Setting the volume per atom of HfSnTe2S2 (Imma) through the choice of biaxial strain in the (001) plane

We look for the biaxial strain in the (001) plane that brings the volume per atom of HfSnTe2S2 (Imma) to 28.2 Å³, to within 0.1 Å³, with PET-MAD-S 1.6 calculations run in UPET. The available settings are -2.4, -1.2, 0, +1.2 and +2.4 %, and no others.

At 0 %, the first result is 27.6 Å³. The value so far is too low. Since stretching a crystal usually gives it more volume, the next setting is +1.2 %, which gives 27.9 Å³. A straight line through the last two runs reaches the target near +2.4 %. The nearest available setting is +2.4 %, which gives 28.2 Å³. That meets the target 28.2 Å³ within the tolerance. Search complete after three runs.